Sought: the share of Sr replaced by Ca that gives SrO (rock salt) a band gap of 3.205 eV, within 0.008 eV. All runs were made with WC in SIESTA. No settings other than 0, 25, 50, 75 and 100 % were considered in the calculations.

The value obtained in the first run, at 75 %, is 3.231 eV.

This is too high, and the direction cannot be told from one run, so a second run is made at 50 %, giving 3.205 eV.

The target 3.205 eV is thereby reached within the tolerance, and no further runs were made.